Finding a target formation energy among crystals that contain zirconium

Which of 12 crystals that contain zirconium has a formation energy of -0.44 eV/atom, within 0.10 eV/atom? The formation energy is calculated with PBE in CP2K 2026.2, one candidate at a time.

Earlier calculations give the volume per atom of each candidate:

\begin{tabular}{lrr}
\hline
candidate & structure & volume per atom (Å³) \\
\hline
Zr4CN3 & Pm-3m & 12.3 \\
Zr4AlGe & P-6m2 & 20.2 \\
BaSrZrTiO6 & I-4 & 13.8 \\
Zr4WC5 & R-3m & 12.3 \\
La4Zr3O12 & R-3 & 14.1 \\
SrZrHfPbO6 & R3m & 14.6 \\
ZrHfTi2O8 & I-4 & 10.8 \\
Y2Zr2O7 & Fd-3m & 13.3 \\
ZrNb3 & P2/m & 19.2 \\
Zr2V2WMo & C2/m & 17.7 \\
Zr4Hf3Ge & Pmm2 & 22.1 \\
ZrNbO4 & P4/mmm & 10.8 \\
\hline
\end{tabular}

The choice is guided by earlier results for crystals that contain zirconium: where the volume per atom is larger, the formation energy is mostly higher too. With La4Zr3O12 as the starting point, the result is -3.42 eV/atom. That is too low, so a crystal with a larger volume per atom is next: Zr4AlGe, whose volume per atom is 20.2 Å³. It gives -0.49 eV/atom. This is the crystal that was looked for. It meets -0.44 eV/atom, and the search needed two runs.